### Pressure as a control on the lattice parameter a of CoSi2 (fluorite)

For CoSi2 (fluorite), we search for the pressure that yields a lattice parameter a of 5.2995 Å within 0.0020 Å, running PET-OMAD-S calculations in UPET. Only the settings 0, 1.5, 3 and 4.5 GPa enter the calculations, so the answer must come from among them.

A first run at 0 GPa returns 5.3130 Å. The current result is too high, and pressure usually shortens the lattice parameters. The next run therefore uses 3 GPa and yields 5.2869 Å. The two most recent runs define a straight line that meets the target at about 1.6 GPa. The run at 1.5 GPa, the nearest available setting, gives 5.2999 Å. This is within the tolerance of the target value, so the search ends.